### Crystals of four elements screened for a target formation energy

One candidate at a time, RPBE calculations in VASP 6.6.1 are used to find which of 12 crystals of four elements reaches a formation energy of −1.6048 eV/atom, to within 0.1000 eV/atom. Already available for all candidates is the mean atomic mass:

| candidate | mean atomic mass (u) |
|---|---|
| Al2GaBiSb4 (P-4m2) | 102.46 |
| BaSrTi2O6 (Fm-3m) | 41.67 |
| BiSbN2Cl2 (Cmmm) | 71.61 |
| Nb3Mo2CN4 (Amm2) | 53.87 |
| LuYIr6B4 (P6/mmm) | 121.70 |
| ScFe2BiO6 (R3) | 46.16 |
| CoNi2Pt2Si4 (P3m1) | 75.42 |
| VWPC (R3m) | 69.44 |
| Ni2Pt2MoSi4 (P3m1) | 79.54 |
| Na2LaLuO4 (I-4m2) | 52.98 |
| BaSrHf2O6 (Cmmm) | 67.79 |
| ZrHfGe2O8 (I-4m2) | 45.25 |

Earlier results for crystals of four elements show that those with a higher mean atomic mass mostly have a higher formation energy. This trend, which holds for crystals of four elements, was used to guide the choice.

For Al2GaBiSb4, taken first, the formation energy is found to be −0.0499 eV/atom. Above target, hence a candidate with a lower mean atomic mass: BiSbN2Cl2 (mean atomic mass 71.61 u) gives 0.3857 eV/atom. Contrary to expectation, BiSbN2Cl2 lies further from the target. So the mean atomic mass alone does not decide the outcome, and the search goes on. To bring the value down, BaSrTi2O6 is calculated (mean atomic mass 41.67 u, lower): −2.9172 eV/atom. From a straight line through the latest two points, a mean atomic mass of about 53.57 u is expected. Nb3Mo2CN4 (53.87 u) is calculated next: −0.6726 eV/atom. By the linear estimate, the mean atomic mass should be about 48.80 u. Nearest among the remaining crystals: ScFe2BiO6, 46.16 u, giving −1.6412 eV/atom. This matches the target within the tolerance, and the search ends with this crystal.